Searching films that contain phosphorus for a target electron affinity

This search covered 11 films that contain phosphorus and sought an electron affinity of 4.33 eV, within 0.05 eV. Each candidate was calculated individually with HSE06@PBE using GPAW. Prior to these calculations, the structures were relaxed with LDA.

Earlier calculations had provided the band gap for every candidate, as summarised in the following table.

| candidate | crystal structure | film | band gap (eV) |
|---|---|---|---|
| B3PN2(100) | Imm2 | 6.9 Å | 2.580 |
| Al3As2P(100) | I-4m2 | 5.9 Å | 0.959 |
| BP(110) | – | 8 Å, P at the surface | 1.290 |
| GaP(10-10) | wurtzite | 6.6 Å | 2.107 |
| GaAlP2(100) | P-4m2 | 13.4 Å | 1.645 |
| Al2Ga2In2As5P(11-20) | – | 8 Å, P at the surface | 1.737 |
| B6AsP2N3(10-10) | P31m | 13.0 Å | 0.679 |
| AlGa2P3(11-20) | P3m1 | 7.7 Å | 1.946 |
| B2PN(11-20) | R3m | 8.6 Å | 1.088 |
| Al3AsP2(100) | Imm2 | 3.9 Å | 2.998 |
| Al2In2As3P(010) | Cm | 8.2 Å | 1.857 |

Previous results on films that contain phosphorus showed the band gap and the electron affinity mostly moving in opposite directions, those with a larger band gap having a smaller electron affinity. This guided the search.

1. For GaP(10-10), calculated first, the electron affinity came out as 3.59 eV.
2. As the result was too low, Al3As2P(100) followed, with a smaller band gap of 0.959 eV. It gave 4.90 eV.
3. Drawing a straight line through the last two results gave an estimated band gap of about 1.459 eV. The closest remaining candidate was BP(110), with 1.290 eV, which gave 4.79 eV.
4. Since the value exceeded the target, the next candidate was chosen with a larger band gap. The calculation for AlGa2P3(11-20) (1.946 eV) yielded 4.01 eV.
5. A straight line through the last two results placed the target at a band gap of about 1.677 eV. Of the remaining candidates, GaAlP2(100) came closest, with 1.645 eV, and gave 4.32 eV.

This value fell within the tolerance, so the crystal was accepted and the search was concluded.